The question is at which biaxial strain in the (010) plane the density of Si4Ge3Sn (Pmm2) reaches 4.013 g/cm³, within 0.010 g/cm³. We answer it with PBEsol calculations in GPAW 26.7.0. The settings we can actually compute are 0, +1.5, +3 and +4.5 %, and no others.

At 0 % the result is 4.101 g/cm³.

We are too high at the moment. We know that stretching a crystal usually lowers its density. That points to +1.5 %, which gives 4.009 g/cm³. That is inside the tolerance. No further runs are needed.